A crystal is sought among 10 crystals that contain silver whose transverse speed of sound lies within 0.1 km/s of 1.9 km/s. The candidates are calculated in turn with r2SCAN+rVV10, run in the unnamed code.

Values of mean nearest-neighbour distance, known from earlier calculations, are as follows for each candidate.

```
candidate          mean nearest-neighbour distance (Å)
Cs2AgAuO2 (Fmmm)                                2.3289
Cs4AgAu3O4 (Fmm2)                               2.3340
In2CuAgSe4 (I-4)                                2.4873
NaAgSe (P4/nmm)                                 2.8365
CsAgO (I4/mmm)                                  2.3458
AgAu3O2 (R-3m)                                  2.0557
InAgSe2 (I-42d)                                 2.6082
Cs4Ag3AuO4 (Fmm2)                               2.3361
In2Ag3BiO6 (C2/m)                               2.1141
Cu3AgO2 (R-3m)                                  1.8846
```

For crystals that contain silver, earlier results indicate that a larger mean nearest-neighbour distance mostly goes with a higher transverse speed of sound. The search uses this relation.

The search begins with Cu3AgO2, and the result is 1.2 km/s.

This is too low, so a crystal with a larger mean nearest-neighbour distance is taken next: In2CuAgSe4, with 2.4873 Å. It gives 1.7 km/s.

The last two points, taken on a straight line, give about 2.7284 Å as the mean nearest-neighbour distance for the target. The nearest remaining crystal is NaAgSe, at 2.8365 Å, and it yields 1.9 km/s.

This matches the target of 1.9 km/s within the tolerance. The crystal sought has been found.